# Selection among crystals that contain barium by maximum atomic spin moment

Which of 11 crystals that contain barium has a maximum atomic spin moment of 0.909 μB within 0.100 μB? Candidates are calculated one at a time with LDA in Quantum ESPRESSO. Structures: relaxed in advance with PBEsol, not with the method used for these values.

Known densities of states near the Fermi level of the candidates, from earlier calculations, are as follows.

```
candidate  structure  DOS within 0.2 eV of the Fermi level (states/eV per atom)
Ba2NbFeO6     P4/mmm                                                      0.256
Ba2CoWO6       Fm-3m                                                      0.455
BaHfFe2O6     P4/mmm                                                      0.523
BaTi3O6       P4/mmm                                                      0.564
BaCoSO          Cmcm                                                      0.702
Ba2TaFeO6     P4/mmm                                                      0.244
BaZrFe2O6     P4/mmm                                                      0.533
Ba2VSbO6       Fm-3m                                                      0.601
BaCo2As2      I4/mmm                                                      0.915
Ba2TaRuO6     P4/mmm                                                      0.402
BaCoPtAs2      I-4m2                                                      0.765
```

Within crystals that contain barium, earlier results link a higher density of states near the Fermi level to a smaller maximum atomic spin moment in most cases. The selection relies on this. The search starts with BaCoSO, which gives 2.008 μB. Since the value exceeds the target, BaCo2As2 is chosen next for its higher density of states near the Fermi level of 0.915 states/eV per atom. Result: 0.330 μB. Joining the last two results by a straight line gives a density of states near the Fermi level of roughly 0.842 states/eV per atom for the target. The closest candidate left is BaCoPtAs2, with 0.765 states/eV per atom. It gives 0.960 μB. This is the crystal sought, and the search ends.